Calculations with WC in SIESTA 5.4.2, done one candidate at a time, are used to find which of 10 crystals of space group R-3c has a band gap of 3.73 eV within 0.20 eV. From earlier calculations, the volume per atom of every candidate is already known:

<table>
<tr><th>candidate</th><th>volume per atom (Å³)</th></tr>
<tr><td>LaAlO3</td><td>10.9</td></tr>
<tr><td>ScAlO3</td><td>9.5</td></tr>
<tr><td>Ga2Se3</td><td>21.9</td></tr>
<tr><td>YAlO3</td><td>10.1</td></tr>
<tr><td>In2O3</td><td>13.0</td></tr>
<tr><td>AlBiO3</td><td>10.8</td></tr>
<tr><td>Y2O3</td><td>14.4</td></tr>
<tr><td>SrTiO3</td><td>11.9</td></tr>
<tr><td>MgCO3</td><td>9.4</td></tr>
<tr><td>LaGaO3</td><td>11.9</td></tr>
</table>

Within crystals of space group R-3c, earlier results link a larger volume per atom to a smaller band gap in most cases, which guides the choice of candidates.

Starting with YAlO3 gives 5.04 eV.

Too high a value calls for a larger volume per atom. The candidate In2O3, with 13.0 Å³, is calculated next and gives 0.85 eV.

A straight line through the last two results puts the target at a volume per atom of about 11.0 Å³. Of the remaining candidates, LaAlO3 comes nearest (10.9 Å³) and gives 3.78 eV.

The answer is LaAlO3, whose result of 3.78 eV meets the target after three runs.